For WB (I4_1/amd), I searched for the share of B replaced by P that gives a density of states near the Fermi level of 0.318 states/eV per atom, within 0.006 states/eV per atom. The runs used PBE in VASP 6.6.1. The runs are limited to 0, 6.25, 12.5 and 25 %.

The first run, at 25 %, gives 0.437 states/eV per atom. Since the first run already used a setting at the end of the range, there was nowhere to go but back. Its value had been too high. I moved to 6.25 %. That run gives 0.348 states/eV per atom.

The direction was right, the distance too short. The next run, at 0 %, gives 0.321 states/eV per atom. That is within the tolerance, so the search stops here.